The task is to find a density of 5.51 g/cm³, within 0.10 g/cm³, among 10 crystals that contain phosphorus. Candidates are calculated one at a time using PBE in VASP.

The following table gives the known mean atomic mass for all candidates.

```
candidate	structure	mean atomic mass (u)
ZnPtP2Te3	P4/mmm	101
AlP5	P-6m2	30
Al2P3	P-4m2	29
NbP	I4_1/amd	62
GaP2	I4/mcm	44
P2C3	R32	20
Ga4PN3	P-43m	44
B2P	Cmmm	18
GaIn3P4	Cmmm	67
GaP2	I4/mmm	44
```

Earlier results for crystals that contain phosphorus show that those with a higher mean atomic mass mostly have a higher density. This guides the choice of candidates.

The first result, for B2P, is 2.74 g/cm³.

The value is short of the target, so we pick GaIn3P4, whose mean atomic mass is higher at 67 u. The calculation gives 5.52 g/cm³.

The result is close enough to 5.51 g/cm³, and this crystal completes the search.